**Screening crystals that contain selenium for a target density**

The target is a density of 7.343 g/cm³, within 0.200 g/cm³. There are 12 crystals that contain selenium to choose from. Each is calculated in turn with r2SCAN in VASP 6.6.1. For each candidate, the known mean atomic mass is shown in the table.

```
candidate    structure  mean atomic mass (u)
Cd3Hg2Te4Se      I-4m2                   133
Mg3ZnSeS3         Pmm2                    39
Hg4Te3Se         I-42m                   158
Pb4Se3S           Pmm2                   137
Ca3SnSe4          Pmmm                    69
In4SeC2S           I-4                    74
Hg6SeS5           P3m1                   120
Mg2Zn3Se4S         R3m                    59
Mg3SnPb2Se6       C2/m                    90
Mg2Zn2SeS3        Pmm2                    44
Nb2Pd3Se8         Pbam                    87
Zr2SeS            Imm2                    73
```

Earlier results for crystals that contain selenium show a trend. Those with a higher mean atomic mass mostly have a higher density. We use this to guide the choice. We start with Mg3ZnSeS3, which gives 2.878 g/cm³. Since the value is too low, we move to a higher mean atomic mass. The candidate is Pb4Se3S (137 u), which gives 7.964 g/cm³. The last two results, on a straight line, put the target near 125 u in mean atomic mass. The nearest remaining candidate, Hg6SeS5 (120 u), gives 7.460 g/cm³. This matches the target of 7.343 g/cm³. The search stops with this crystal.